Search over share of Sc replaced by Ga for a target volume per atom of Sc2O3 (R-3c)

For Sc2O3 (R-3c), the share of Sc replaced by Ga is sought at which the volume per atom equals 11.90 Å³ to within 0.10 Å³. The runs were made in MACE with MACE-MPA-0. The runs are limited to 0, 37.5, 50, 75 and 100 %, and no other settings can be calculated.

A first run was made at 37.5 %, giving 11.22 Å³. This value is too low, and from a single run the direction of the correction cannot be told, so a second run was made at 75 %. It gave 10.48 Å³. A linear estimate from the last two runs places the target near 3 %. The closest available setting is 0 %, where 11.95 Å³ was obtained. As the target is reached within the tolerance, the search is stopped. Three runs were made in all.

All runs described above are listed below in the order in which they were carried out.

| share replaced (%) | volume per atom (Å³) |
|---|---|
| 37.5 | 11.22 |
| 75 | 10.48 |
| 0 | 11.95 |